Calculations with PBE in Quantum ESPRESSO 7.5 are used to find the strain along [11-20] under uniaxial stress for which MgZn2CdS4 (P3m1) attains a uniaxial stress of -0.45 GPa, to within 0.10 GPa. The settings considered here are restricted to -1.5, -0.75, +0.75 and +1.5 %.

Starting at -1.5 %, the calculation gives -1.01 GPa. It is known that more stretching needs more tensile stress. With the current value too low, the calculation was therefore repeated at +0.75 %, which yielded 0.51 GPa. From a straight line through the two most recent results, the target is expected at about -0.67 %. The run is made at -0.75 %, the nearest available setting, and gives -0.51 GPa. The result is therefore sufficiently close to the target of -0.45 GPa, and no further runs were needed.